### Searching over strain along [001] under uniaxial stress for a target uniaxial stress in YRu2P2 (I4/mmm)

Using r2SCAN in VASP 6.6.1, I searched for the strain along [001] under uniaxial stress that brings the uniaxial stress of YRu2P2 (I4/mmm) to -1.9 GPa, within 0.4 GPa. The available settings are -2, -1, +1 and +2 %. No runs are possible between or beyond these values.

My first run was at -2 %. It gave -4.5 GPa.

At this point the result was too low. It is known that more stretching needs more tensile stress, and that told me which side to search on. The next setting was -1 %, with a result of -2.1 GPa.

Since this lies within the tolerance, no further runs were needed. The search took two runs in total.